Adjusting biaxial strain in the (010) plane to reach a target band gap in Nb2O5 (Pmm2)

This search looks for the biaxial strain in the (010) plane that brings the band gap of Nb2O5 (Pmm2) to 1.336 eV within 0.004 eV. All runs use PBEsol in VASP. At present, the calculations can be carried out at -1.6, -0.8, 0, +0.8 and +1.6 % only.

The search begins at 0 %, which gives 1.364 eV. The result lies above the target. To find out which way to move, a second run is made at +1.6 %, giving 1.394 eV. The linear estimate through the last two points is about -1.49 %. At -1.6 %, the nearest setting available, the result is 1.304 eV. Using a straight line through the two latest results gives about -0.46 %, and the run at -0.8 %, the nearest setting, gives 1.338 eV. The search is complete after four runs, since the value meets the tolerance.